Among 14 crystals that contain tantalum, we look for one whose effective electron mass comes to 0.397 mₑ within 0.070 mₑ, calculating the effective electron mass with LDA in VASP for one candidate after another. All structures had first been relaxed with r2SCAN, and the present calculations were carried out on these relaxed structures. The band gap of each candidate is already known from earlier calculations and is listed in the following table.

| candidate | structure | band gap (eV) |
|---|---|---|
| K2TaNbO6 | Fm-3m | 1.69 |
| Ba2TaAlO6 | Fm-3m | 3.56 |
| TaNbAg2O6 | R-3 | 1.41 |
| Ca2TaAlO6 | Fm-3m | 3.49 |
| Li2TaNbO6 | R-3 | 2.73 |
| Mg2TaAlO6 | Fm-3m | 1.56 |
| KLiTa2O6 | R3m | 1.97 |
| ScTa3O9 | Pnma | 2.63 |
| ScTaO4 | Pc | 2.88 |
| TaNbH2O6 | R-3 | 1.99 |
| K3TaO8 | I-42m | 3.05 |
| LiTaO3 | R-3 | 4.39 |
| ScTaO4 | P2_1 | 3.08 |
| Ba2TaAsO6 | Fm-3m | 2.28 |

For crystals that contain tantalum, earlier results suggest a simple guide: a larger band gap usually comes with a larger effective electron mass. The choice of candidates follows this rule.

For the first candidate, Mg2TaAlO6, the effective electron mass is found to be 0.309 mₑ.

Being too low, this points towards a larger band gap. The candidate K2TaNbO6, with a band gap of 1.69 eV, gives 0.372 mₑ.

The value lies within the tolerance, so this is the crystal the search was meant to find.